# Selection of a crystal by effective electron mass from crystals of space group I-42m

Among 12 crystals of space group I-42m, a crystal with an effective electron mass of 0.33 mₑ, within 0.01 mₑ, was sought by calculating the effective electron mass of one candidate after another with r2SCAN in the unnamed code.

The candidates and their band gap, as known from earlier calculations, are set out below.

```
candidate	band gap (eV)
Al2CuAgTe4	1.01
Ca2AlAgS4	2.44
BaNa2SiTe4	1.39
BaCaTi2O6	2.38
CdAg2SiTe4	0.64
Be3HgO4	2.07
Be3CdO4	3.66
Zn2AlCuS4	2.20
KMg2InS4	2.94
CdAg2SiS4	1.41
Mg2ZnCdSe4	2.24
CdAg2SiSe4	0.78
```

Among crystals of space group I-42m, a larger band gap has in earlier results mostly gone with a larger effective electron mass, which served as a guide in choosing the next candidate.

The search begins with BaCaTi2O6, which gives 1.22 mₑ. Since the value exceeds the target, the next candidate is CdAg2SiTe4, whose band gap is smaller at 0.64 eV. Its result is 0.09 mₑ. The straight line connecting the two most recent results reaches the target at a band gap of about 1.01 eV, so Al2CuAgTe4, with 1.01 eV, is calculated next. It gives 0.14 mₑ. The value being too low, the search turns to CdAg2SiS4, which has a larger band gap (1.41 eV). Its calculated value is 0.21 mₑ. A linear estimate from the two latest results places the target near a band gap of 2.10 eV. The nearest remaining crystal is Be3HgO4 (2.07 eV), which yields 0.33 mₑ. Its result meets the target of 0.33 mₑ within the tolerance, which identifies it as the crystal sought.